Among 14 crystals of four elements, the one with a Young's modulus of 137.5 GPa, within 10.0 GPa, was sought by calculating one candidate after another with MACE-MPA-0 in MACE. For each candidate, the volume per atom is already known from previous calculations and is shown below.

| candidate | structure | volume per atom (Å³) |
|---|---|---|
| Ba2CaPbO | P4/mmm | 30.89 |
| Hf2Ta3Nb2C7 | I4mm | 11.60 |
| Cd4Te2SeS | C2/m | 25.55 |
| BaCaZr2O6 | Cmcm | 14.49 |
| Sr3CaAs2H2 | Fmmm | 25.20 |
| LiInAg6O4 | R-3m | 18.63 |
| Ti2GeSnO8 | P-1 | 10.90 |
| Li2ZrWO6 | P4/m | 12.23 |
| LaNbSn2O6 | C2/m | 16.07 |
| YSc4GaN6 | P2/m | 11.83 |
| Zr6FeTeS | P-6 | 19.87 |
| Mg2Al3GaO8 | Cm | 10.34 |
| CoWMo2Si8 | Immm | 13.17 |
| TiTaTe2Se2 | Pm | 27.56 |

For crystals of four elements, previous results indicate that the Young's modulus is mostly lower when the volume per atom is larger, and the search made use of this.

The first candidate is Hf2Ta3Nb2C7, whose Young's modulus comes out as 527.4 GPa.

The value is too high, which points to a crystal with a larger volume per atom, and Ba2CaPbO, whose volume per atom is 30.89 Å³, yields 57.7 GPa.

A straight line through the last two results puts the target at a volume per atom of about 27.61 Å³. Of the candidates left, TiTaTe2Se2 comes nearest, at 27.56 Å³, and it gives 34.0 GPa.

That TiTaTe2Se2 moves the result away from the target shows that the volume per atom is not the only factor at work, and the search carries on. To raise the value, the search moves to a smaller volume per atom and takes Zr6FeTeS (19.87 Å³), which gives 133.0 GPa.

The value is close enough to 137.5 GPa to identify this crystal as the one sought, after four runs.